### Searching crystals of space group R3m for a target elastic constant C44

Which of 11 crystals of space group R3m has an elastic constant C44 of 31.0 GPa, to within 3.0 GPa? We calculate the elastic constant C44 one candidate at a time with PET-OMat-S in UPET. The volume per atom of each candidate is known from previous calculations and is given in the table.

| candidate | volume per atom (Å³) |
|---|---|
| Sr3VMnO8 | 14.5 |
| Al2GaIn2N5 | 13.0 |
| K4MgAsP | 38.5 |
| FeCo3Ni | 11.0 |
| BeGeAsP | 18.9 |
| ZnAl4As4Se | 23.6 |
| ZrTiNb2N4 | 11.0 |
| Be3HgSe2S2 | 18.4 |
| Co3Ni3Ru | 11.4 |
| SrTiNi2Sb2 | 21.6 |
| Y2Sc2InN5 | 13.1 |

Earlier results for crystals of space group R3m show that those with a larger volume per atom mostly have a lower elastic constant C44. This guides the choice of candidates. We start with Co3Ni3Ru, which gives 90.5 GPa. The result is above the target. Next is SrTiNi2Sb2, with a larger volume per atom of 21.6 Å³, which gives 38.6 GPa. From the last two results, a linear estimate suggests a volume per atom of about 23.1 Å³. We take ZnAl4As4Se, the nearest remaining crystal at 23.6 Å³, and get 33.3 GPa. This crystal is the one we were looking for.